### Finding the share of Al replaced by Ga that gives Al2O3 (C2/m) the wanted lattice parameter c

At what share of Al replaced by Ga does the lattice parameter c of Al2O3 (C2/m) come to 5.73 Å, within 0.01 Å? This is settled by calculations with VASP using PBEsol. It should be kept in mind that the available settings are limited to 0, 25, 50, 75 and 100 %.

A calculation at 25 % provides the starting value of 5.69 Å. The result falls short of the target, but one run alone does not reveal which way to move, so a further calculation at 50 % follows and gives 5.73 Å. This lies within the tolerance, and the search ended there.